Calculations with r2SCAN, run in GPAW, were used to find the share of S replaced by Se that brings the formation energy of Na3BS3 (C2/c) to -1.0614 eV/atom, allowing a deviation of 0.0100 eV/atom. Calculations for this entry are available only at 0, 33.3, 66.7, 83.3 and 100 %.

A first calculation at 100 % returns -0.9647 eV/atom. Too high at the extreme setting, so the next run moves inward. At 66.7 % the result is -1.0236 eV/atom. By a linear estimate from the last two runs, the target should lie near 45 %. Using the closest available setting, 33.3 %, gives -1.0833 eV/atom. Between the neighbouring settings 33.3 % and 66.7 % the result passes the target of -1.0614 eV/atom, but neither of them lands within the tolerance. The best available is 33.3 %, which gives -1.0833 eV/atom, and a straight line drawn between the two results meets the target at about 46 %.